Minimum direct gap as a selection criterion for crystals of space group C2/m

The aim is to identify which of 9 crystals of space group C2/m has a minimum direct gap of 4.47 eV within 0.20 eV. Candidates are calculated one after another with GLLB-SC in GPAW 26.7.0. Prior to these calculations, all structures were relaxed with rev-vdW-DF2. Known values of the mean atomic mass for the candidates are collected in the table below.

| candidate | mean atomic mass (u) |
|---|---|
| CdSnBr4 | 91.8 |
| PbSnS2 | 97.5 |
| GeSnBi4Se8 | 118.5 |
| BaSn2PbF8 | 61.2 |
| WMoTe3Se | 123.6 |
| FeTe2C2N2 | 51.9 |
| GaInBr2Cl2 | 69.2 |
| SnPbCl4 | 78.0 |
| PtSnSe3S | 97.1 |

Candidates are selected using a trend found in earlier results for crystals of space group C2/m: those with a higher mean atomic mass mostly have a smaller minimum direct gap.

A first calculation is made for CdSnBr4, yielding 4.00 eV. This result is below the target, so a crystal with a lower mean atomic mass is taken next: SnPbCl4, whose mean atomic mass is 78.0 u. It gives 4.57 eV. The search ends here, since this crystal reaches the target of 4.47 eV within the tolerance after two runs.